The task is to find the biaxial strain in the (0001) plane at which ZnBeTeSe (P3m1) has an in-plane stress of -3.9 GPa, to within 0.4 GPa. The calculations use PBEsol in GPAW 26.7.0. Only the following settings are available for runs: -3, -1.5, +1.5 and +3 %.

The first run, at -1.5 %, gives -2.0 GPa.

Our current result is too high. We know that more stretching needs more tensile stress, and this tells us to move to -3 %. There the value is -4.1 GPa.

This result is close enough to the target of -3.9 GPa, and we stop here after two runs.